The aim is to identify, among 9 crystals that contain niobium, a crystal whose density of states near the Fermi level is 0.41 states/eV per atom to within 0.02 states/eV per atom. Candidates are calculated one after another with PBEsol using the unnamed plane-wave code. Each candidate's mean nearest-neighbour distance has already been calculated. The values are given in the table below.

```
candidate   structure  mean nearest-neighbour distance (Å)
Hf3Nb2C5         R-3m                               2.2599
TaNbSi2         P-6m2                               2.4762
Ti2NbC3         P-3m1                               2.1679
ZrTa2NbSi2       Fmm2                               2.6235
MgNb        CsCl type                               2.8723
ZrNbRuC         P-6m2                               2.3457
NbAlWC         P6_3mc                               2.2890
NbGe            P2_13                               2.5877
NbVCN             R3m                               2.0975
```

In earlier results for crystals that contain niobium, the density of states near the Fermi level was mostly higher when the mean nearest-neighbour distance was larger. This tendency is used to select among the candidates.

For Ti2NbC3, the first crystal calculated, the density of states near the Fermi level is 0.28 states/eV per atom.

Since the result is below target, NbAlWC is chosen for its larger mean nearest-neighbour distance of 2.2890 Å. It gives 0.40 states/eV per atom.

The result is close enough to 0.41 states/eV per atom, so this is the crystal that was looked for. The search took two runs.